## Finding a crystal with a set ionisation energy among films with (11-20) faces

Here the question was which of 9 films with (11-20) faces reaches an ionisation energy of 5.824 eV, to within 0.040 eV. The candidates were done one after another with r2SCAN in GPAW 26.7.0. The structures were not relaxed with the same method. That step had been done with PBEsol beforehand. We already have the band gap of each candidate from previous calculations. They are:

```
candidate            crystal structure                     film  band gap (eV)
Ga3SbAs2(11-20)                   P3m1                    8.2 Å          1.091
In2SbAs(11-20)                    P3m1                    8.9 Å          1.286
Al2GaP3(11-20)                    P3m1                    7.7 Å          1.639
AlGaSbP(11-20)                    P3m1                    8.2 Å          1.468
Al3As2P(11-20)                    P3m1                    5.9 Å          0.542
SiC2(11-20)                      P-3m1                    4.4 Å          0.299
GeTe(11-20)                          –  10 Å, Ge at the surface          0.683
Al4Ga2Bi3Sb3(11-20)                  –   9 Å, Bi at the surface          0.720
Li2In2TeS3(11-20)                    –   8 Å, Te at the surface          2.293
```

For films with (11-20) faces, earlier results suggest a trend: the band gap and the ionisation energy tend to rise together, so those with a larger band gap mostly have a higher ionisation energy. This guides which one to pick.

The first candidate is SiC2(11-20), and its ionisation energy comes out at 4.876 eV.

That is too low, so the next candidate should have a larger band gap: In2SbAs(11-20), with a band gap of 1.286 eV. It gives 5.130 eV.

Too low, so the next choice is a crystal whose band gap is larger. That is Al2GaP3(11-20), at 1.639 eV, and it comes out at 5.925 eV.

Drawing a straight line through the last two points, the target should lie near a band gap of 1.594 eV. The closest remaining candidate is AlGaSbP(11-20) at 1.468 eV, which gives 5.283 eV.

So the search ends here with no hit. It is worth seeing how that conclusion is reached. The results and the guiding rule together say the wanted crystal should have a band gap between 1.468 eV and 1.639 eV, and when I checked the candidates we had not run yet, none of them fell between those values. The closest result was Al2GaP3(11-20)'s, at 5.925 eV.